## Crystals of four elements screened by minimum direct gap

Goal: a minimum direct gap of 2.13 eV, with a tolerance of 0.09 eV. Candidates: 11 crystals of four elements. Method: revPBE in GPAW 26.7.0, one crystal per run. Before these calculations, all structures had been relaxed with PBEsol.

Each candidate comes with a known mean atomic mass, as follows:

```
candidate   structure  mean atomic mass (u)
Al4GaB7N12       P3m1                  17.6
Sc2AlInO6       P-6m2                  32.8
AlInBN3            Cm                  32.4
AlGa2SbP2        Imm2                  58.4
Mg2ZnCdSe4       C2/m                  67.8
ZrTiPb2O6         R3m                  64.9
GaIn2AsP2        Imm2                  72.7
MgHfCu2O4       P-3m1                  49.2
ZnCdSeS          P3m1                  72.2
BaSrTiO4         I4mm                  48.1
BaSrTi2O6        P4mm                  41.7
```

Earlier results for crystals of four elements show that a higher mean atomic mass mostly goes with a smaller minimum direct gap. This guides the choice.

1. Starting with Sc2AlInO6 gives 2.89 eV.
2. Above target, so BaSrTiO4 is chosen for its higher mean atomic mass of 48.1 u. It yields 2.16 eV.

That matches 2.13 eV within the tolerance, so this is the crystal.